## How to screen crystals of four elements for a target volume per atom

Using PET-OMAD-S in UPET, we will calculate the volume per atom of 15 crystals of four elements one by one until we find one at 27.697 Å³, allowing a deviation of 0.600 Å³. The mean atomic mass of each candidate is already known, as listed in the table below.

| candidate | mean atomic mass (u) |
|---|---|
| LaRu3SiGe (P6_3/mmc) | 90.5 |
| Ga2B4P3N3 (Cm) | 26.5 |
| ScAl2InN4 (P2/m) | 33.7 |
| Ga6Sb2As3P (Cm) | 76.5 |
| K2PbClF6 (Fm-3m) | 43.5 |
| MgVAsO6 (Cm) | 27.4 |
| In4Cu4Se7S (Imm2) | 81.1 |
| ZnHgPI (Pmm2) | 106.0 |
| GaIn3Cd2O8 (R-3m) | 54.8 |
| ZrNb2Si2N5 (R3m) | 40.3 |
| CaMg2C3N6 (C2/m) | 17.4 |
| Sc2AlInN4 (C2/m) | 36.0 |
| Zn8Te4Se3S (I-4m2) | 81.4 |
| Nb2Cd3SbP3 (R3m) | 82.0 |
| ZrHf2NbN4 (Cmmm) | 74.6 |

For crystals of four elements, earlier results show a common pattern: when the mean atomic mass is higher, the volume per atom is mostly larger as well. Let's use that to pick candidates.

The first candidate is Ga2B4P3N3, and its volume per atom comes out as 13.474 Å³. Because the result is too low, we choose LaRu3SiGe, whose mean atomic mass of 90.5 u is higher. Its result is 16.757 Å³. This is too low, so a crystal with a higher mean atomic mass is taken next: ZnHgPI, with 106.0 u. It gives 27.965 Å³. This crystal matches the target, which ends the search after three runs.